Data on HfO2 (P4_2/nmc): birefringence versus biaxial strain in the (001) plane

The aim here is to find the biaxial strain in the (001) plane at which the birefringence of HfO2 (P4_2/nmc) reaches -0.141 within 0.004, using PBE calculations in VASP. Runs are available at -2, 0, +1 and +2 % and at no other settings, which means the setting in question can only be one of these.

Starting at 0 %, the calculation gives -0.119. As the result is too high and the direction of change is not yet known, the next run is placed at +1 %, which yields -0.144. This satisfies the tolerance, and the search is complete.